### Search among crystals that contain potassium for a target band gap

Among 13 crystals that contain potassium, one with a band gap of 1.94 eV, within 0.20 eV, was sought. Candidates were calculated one after another with PBEsol in FLEUR. The crystal structures had been relaxed with r2SCAN before these calculations. For all candidates, the mean atomic mass was known beforehand:

| candidate | structure | mean atomic mass (u) |
|---|---|---|
| KPbBi | Imma | 151.8 |
| KBiF4 | R-3m | 54.0 |
| KTaO3 | Cmmm | 53.6 |
| KMgP | P4/nmm | 31.5 |
| KMgF3 | cubic perovskite | 24.1 |
| KAu | CsCl type | 118.0 |
| K3Bi | Fm-3m | 81.6 |
| KPb2 | cubic Laves | 151.2 |
| KICl2 | R-3m | 59.2 |
| KYS2 | R-3m | 48.0 |
| K3Sb | P6_3/mmc | 59.8 |
| K2Se | antifluorite | 52.4 |
| K2S | antifluorite | 36.8 |

The search drew on earlier results for crystals that contain potassium, in which a higher mean atomic mass mostly coincided with a smaller band gap. Candidate 1, KYS2, gave a band gap of 2.23 eV. Since the value exceeded the target, KBiF4 was chosen for its higher mean atomic mass of 54.0 u. Its result was 4.64 eV. The rule of thumb failed for KBiF4, whose result lay further from the target. The mean atomic mass was therefore not the whole story, and the search proceeded. Since the value exceeded the target, KAu was chosen for its higher mean atomic mass of 118.0 u. Its result was 0.00 eV. A linear estimate from the last two results placed the target near a mean atomic mass of 91.2 u. The closest candidate left was K3Bi, at 81.6 u, which gave 0.20 eV. Too low. A lower mean atomic mass was sought, and KICl2, at 59.2 u, gave 2.03 eV. This crystal met the target, so the search stopped here.